Using VASP with PBEsol, runs at several settings were made to find the biaxial strain in the (001) plane at which the strain normal to the plane of MgW (Cmmm) is 0.66 %, within 0.07 %. Only the settings -1.5, -0.75, +0.75 and +1.5 % were available for the runs.

At -0.75 %, the first calculation gives 0.34 %. It is known that a crystal that is stretched in a plane usually gets thinner across it. As the current value was too low, this pointed towards -1.5 %, and that run returned 0.66 %. This meets the target of 0.66 % within the tolerance, which brought the search to an end.